Sought: a crystal among 11 crystals that contain nickel whose density is 7.705 g/cm³, within 0.200 g/cm³. The density is obtained with PBE in GPAW, for one candidate at a time. The following table gives the known mean atomic mass of each candidate.

```
candidate    structure  mean atomic mass (u)
Fe2CoNi           Cmcm                 57.33
Co2NiCu4Pt        P4mm                 78.23
MnFe4Ni2          R-3m                 56.53
Ni2PtRuSi4          Pm                 65.73
CoNiP2           P-3m1                 44.89
Co3Ni3Mo2         P4mm                 68.10
Ni2Si3           P-3m1                 40.33
NiH2SeO5          C2/c                 24.41
CoNi3Si8         Pm-3m                 38.31
FeCo2NiB4           Pm                 34.46
Al3Ni       Cu3Au type                 34.91
```

In the earlier results for crystals that contain nickel, the density was mostly higher for crystals whose mean atomic mass is higher. This trend guided the order in which candidates were examined.

The first candidate is CoNi3Si8, and its density comes out as 4.802 g/cm³. Since the value is too low, a candidate with a higher mean atomic mass is chosen. MnFe4Ni2 (56.53 u) gives 8.081 g/cm³. A crystal with a lower mean atomic mass is required, as the last value is too high. CoNiP2, whose mean atomic mass is 44.89 u, yields 6.045 g/cm³. The search was stopped after three runs. A mean atomic mass between 44.89 u and 56.53 u is expected for the wanted crystal, as inferred from the results collected and from the rule followed in the search. None of the candidates left untried lies in that interval. Of the crystals computed, MnFe4Ni2 came closest, with 8.081 g/cm³.